This section looks for the share of Cd replaced by Zn at which the lattice parameter b of Cd8TeSe3S4 (Pm) comes to 4.241 Å (to within 0.010 Å). The calculations use PET-OMAD-S in UPET 0.3.1. The choice of settings is limited to 0, 12.5, 50, 87.5 and 100 %, and no further values can be calculated.

The first run, at 12.5 %, gives 4.212 Å. The value is too low. A single run cannot tell us in which direction to move, so we try 50 % next, which gives 4.071 Å. A straight line through the last two runs reaches the target at about 5 %. The nearest available setting is 0 %, which gives 4.244 Å. That is close enough to the target to count, and the search ends here.